The question is what thickness of a film with (100) faces brings the net spin moment per atom of KMnP (P4/nmm) to 0.80 μB, give or take 0.02 μB. It is settled by PBE calculations in GPAW 26.7.0. Calculations are limited to 3.8, 5.7, 7.6 and 9.5 Å.

The first run, at 5.7 Å, gives 0.85 μB. Too high. The direction is not yet known, so a second run is made at 7.6 Å. It gives 0.79 μB. This lies close enough to the target of 0.80 μB, and the search stops after two runs.